### Finding the share of Ti replaced by Hf at which Y2Ti2O7 (Fd-3m) reaches a target density

Goal: find the share of Ti replaced by Hf that gives Y2Ti2O7 (Fd-3m) a density of 4.994 g/cm³, to within 0.100 g/cm³. Method: SevenNet-l3i5+D3(BJ) in SevenNet 0.13.0. The available settings are 0, 25, 50, 75 and 100 %. No other values can be run.

The search begins at 100 %, where the value is 7.491 g/cm³. The first run used the setting at one end of the range, and its value came out too high. Only settings on one side remain, so 50 % is next. It gives 6.277 g/cm³.

The last step went the right way, but not far enough. So we go further, to 25 %. This gives 5.622 g/cm³. A straight line through the last two runs reaches the target at about 1 %. The nearest available setting is 0 %. It gives 4.933 g/cm³. This meets the target of 4.994 g/cm³. The search took four runs.